The search covers 11 films with (10-11) faces and looks for a surface energy of 0.225 J/m², allowing 0.040 J/m². Candidates are calculated singly with PBE, using VASP.

Earlier calculations already provide the mean nearest-neighbour distance for every candidate, and these values are collected in the following table.

| candidate | crystal structure | film | mean nearest-neighbour distance (Å) |
|---|---|---|---|
| Li2SnN2(10-11) | P-3m1 | 10.1 Å | 2.107 |
| Ag2Au(10-11) | CdI2 type | 4.8 Å | 2.917 |
| Al2O3(10-11) | R-3c | 6.0 Å | 1.819 |
| NaSbO3(10-11) | R-3 | 4.5 Å | 2.005 |
| Ge(10-11) | P6_3/mmc | 9.3 Å | 2.837 |
| Sb(10-11) | R-3m | 7.2 Å | 2.971 |
| In2O3(10-11) | R-3c | 9.2 Å | 2.087 |
| GeBi2Te2S2(10-11) | R-3m | 10.6 Å | 2.711 |
| PdIr(10-11) | R-3m | 7.1 Å | 2.660 |
| Al3Cu2(10-11) | R-3m | 9.8 Å | 2.525 |
| Ni3S2(10-11) | R32 | 4.1 Å | 2.212 |

Among films with (10-11) faces, earlier results show that those with a larger mean nearest-neighbour distance mostly have a lower surface energy. This guides the choice of the next candidate.

For Al3Cu2(10-11), the first crystal calculated, the surface energy is 1.046 J/m². Since the result lies above the target, a crystal with a larger mean nearest-neighbour distance is taken next: Sb(10-11), at 2.971 Å, which gives 0.244 J/m². The result matches the target of 0.225 J/m² within the tolerance, so the search stops with this crystal.